Using PBE+D3(BJ) in VASP, we searched for the biaxial strain in the (0001) plane at which the density of Ga3InSe4 (P3m1) came to 5.258 g/cm³, within 0.007 g/cm³. Because runs were possible at -1.5, -1, -0.5 and 0 % only, the search was restricted to this set of settings.

At 0 %, the first calculation gave 5.200 g/cm³. At this point the value was too low. From physics, stretching a crystal usually lowers its density. Following this, -0.5 % was run next and gave 5.236 g/cm³.

From a straight line through the two most recent runs, the target lay at about -0.81 %. The next run was made at -1 %, the nearest available setting, and gave 5.273 g/cm³. The results for -1 % and -0.5 %, two neighbouring settings, bracketed 5.258 g/cm³, but neither was close enough. The search therefore ended without a match. -1 % was the closest, giving 5.273 g/cm³, and a straight line between the two points crossed the target near -0.80 %.